The question is at which biaxial strain in the (11-20) plane the Fermi velocity of NbN (NiAs type) reaches 4.55 ×10⁵ m/s, within 0.01 ×10⁵ m/s. We answer it with PBEsol calculations in Elk. Just so it's clear, the relaxation of the structures was done earlier, with r2SCAN. The set of possible runs is limited to -0.5, 0, +0.5 and +1 %.

So first we try 0 %. That gives 4.44 ×10⁵ m/s. That's under the target, and a single run doesn't show the direction. So we try +1 %, and that gives 4.26 ×10⁵ m/s. A linear estimate from the last two points puts the target near -0.61 %. So we go to -0.5 %, the closest available setting, and get 4.55 ×10⁵ m/s. So the answer is -0.5 %, where the result is 4.55 ×10⁵ m/s. It took three runs to get there.